Which of these 8 crystals of two elements has a band gap of 1.2 eV, within 0.2 eV? The band gap is calculated with DD-r2SCANH in VASP, one candidate at a time. For the structures, we relied on a prior relaxation with r2SCAN+rVV10.

For each candidate, the mean atomic mass is already available:

| candidate | mean atomic mass (u) |
|---|---|
| Se2C (Pa-3) | 56.65 |
| GaN (P-6m2) | 41.87 |
| CO2 (rutile) | 14.67 |
| BN (NiAs type) | 12.41 |
| WS2 (R3m) | 82.65 |
| BN (P-6m2) | 12.41 |
| BN (zinc blende) | 12.41 |
| MoTe2 (P6_3/mmc) | 117.05 |

The choice is guided by earlier results for crystals of two elements, where the band gap is mostly smaller when the mean atomic mass is higher. A first calculation for Se2C gives a band gap of 4.1 eV. That is too high, so next comes a crystal with a higher mean atomic mass: WS2, at 82.65 u. It gives 1.6 eV. Since that is too high, we pick MoTe2, whose mean atomic mass is higher at 117.05 u. Its result is 1.1 eV. This is the crystal the search was after, found after three runs.